The question is which of 14 sheets that contain chlorine has an electron affinity of 5.6 eV, within 0.1 eV. The electron affinity is calculated with r2SCAN in GPAW, one candidate at a time. The crystal structures had been relaxed with PBEsol before these calculations. For each candidate, the band gap is known from previous calculations:

```
candidate   band gap (eV)
LuCl3               5.869
CaCdCl4             4.883
ZnSnCl6             3.635
CrBr2Cl             2.291
TiCdBr3Cl3          1.979
CdHgCl4             3.407
MnPbI2Cl2           2.945
YClO                5.685
BiClO               3.209
ZnPbCl6             2.139
ZrHfP2ICl           1.361
GaClO               1.750
KBiCl4              3.081
TiCdCl6             2.402
```

In earlier results for sheets that contain chlorine, the electron affinity was mostly smaller where the band gap was larger. I took this as the guide for the search.

First candidate: KBiCl4, giving 4.6 eV.

Since the value is too low, the next choice is TiCdBr3Cl3, whose band gap is smaller at 1.979 eV. The result is 5.6 eV.

So this crystal is the one that was wanted, and no further candidates need to be checked.